This search goes through 11 crystals of three elements to find one with a volume per atom of 38.1 Å³, within 1.0 Å³. Candidates are calculated one by one with PBE, using VASP.

The mean atomic mass is known for all candidates and is given below.

| candidate | structure | mean atomic mass (u) |
|---|---|---|
| RuBrCl4 | P-43m | 53.8 |
| KSiH | P-6m2 | 22.7 |
| NiCu2O3 | P6/mmm | 39.0 |
| Cs3Ge2S3 | Pm-3m | 80.0 |
| Sr3HfW | Pm-3m | 125.0 |
| Ba4Sb2N | I4/mmm | 115.3 |
| Mg2Si3N3 | P-3m1 | 21.9 |
| Zn2BeTe3 | P4mm | 87.1 |
| MgTl2O2 | P-3m1 | 93.0 |
| LiIrP4 | I4_1/amd | 53.8 |
| Au2S2O | Immm | 94.8 |

Earlier results for crystals of three elements show that those with a higher mean atomic mass mostly have a larger volume per atom. This rule guides the choice of the next candidate.

First, Cs3Ge2S3 is calculated. The result is a volume per atom of 35.8 Å³. Too low. Following the rule of thumb, we pick Zn2BeTe3, with a higher mean atomic mass of 87.1 u. The result is 28.9 Å³. Against the expected tendency, Zn2BeTe3 moved the result away from the target. The mean atomic mass alone does not determine the outcome. The search goes on. To raise the result, we choose a higher mean atomic mass. The candidate Ba4Sb2N (115.3 u) gives 37.6 Å³. This matches the target of 38.1 Å³ within the tolerance, so this crystal is the one we are looking for.